This search covers 10 crystals that contain tellurium. It looks for a maximum zone-centre phonon frequency without LO shift of 307.96 cm⁻¹, within 10.00 cm⁻¹. Each run is a PBEsol calculation in VASP 6.6.1 for a single candidate. Known values of the volume per atom from earlier calculations are listed for all candidates.

| candidate | structure | volume per atom (Å³) |
|---|---|---|
| ZnHgTeS | R3m | 26.52 |
| CdCu2SiTe4 | I-42m | 27.35 |
| ZnHgTeS | Pmm2 | 26.43 |
| HgZnTe2 | P3m1 | 31.19 |
| Mg3TeSeS | Imm2 | 27.01 |
| Mg4Hg2Te3Se3 | P3m1 | 30.26 |
| Mg6TeSe3S2 | P3m1 | 25.95 |
| KLiTe2 | P6_3/mmc | 34.04 |
| Al6TeO12 | R-3 | 9.14 |
| BeCd3TeSe3 | P3m1 | 26.67 |

The choice of candidates relies on earlier results for crystals that contain tellurium. There, the maximum zone-centre phonon frequency without LO shift mostly falls as the volume per atom rises. Those with a larger volume per atom mostly have a lower maximum zone-centre phonon frequency without LO shift.

1. First, KLiTe2 is tried. Its maximum zone-centre phonon frequency without LO shift is 195.13 cm⁻¹.
2. The result falls short. The search moves to a smaller volume per atom. The candidate is Mg4Hg2Te3Se3, at 30.26 Å³. The result is 305.35 cm⁻¹.

Its value meets the target of 307.96 cm⁻¹ within the tolerance. The search stops with this crystal.